Target volume per atom: candidates among crystals that contain manganese

Among 10 crystals that contain manganese, we look for a volume per atom of 14.01 Å³ within 0.50 Å³, calculating one candidate after another with PBEsol in VASP 6.6.1.

The following table gives the known mean atomic mass for all candidates.

```
candidate    structure  mean atomic mass (u)
MnTe         rock salt                  91.3
MnFePb2O6       P4/mmm                  62.1
Mn3ZnN           Pm-3m                  48.8
MnZn13            C2/m                  64.6
Li2Mn3NiO8         R3m                  26.1
Ba2MnTeO6        Fm-3m                  55.3
MnAs          P6_3/mmc                  64.9
Mn5HgTe4Se2       P3m1                  95.3
MnAlNiIr          Pmmm                  83.2
MnCdC2O6           R-3                  28.7
```

Candidates are chosen using a trend seen in earlier results for crystals that contain manganese. Those with a higher mean atomic mass mostly show a larger volume per atom. We begin with MnAs, which gives 18.73 Å³. To bring the value down, the next candidate has a lower mean atomic mass. This is Mn3ZnN at 48.8 u, giving 10.42 Å³. A linear estimate from the last two results gives a mean atomic mass of about 55.8 u. The closest remaining candidate is Ba2MnTeO6, at 55.3 u, which yields 13.62 Å³. With 13.62 Å³, Ba2MnTeO6 reaches the target of 14.01 Å³ after three runs.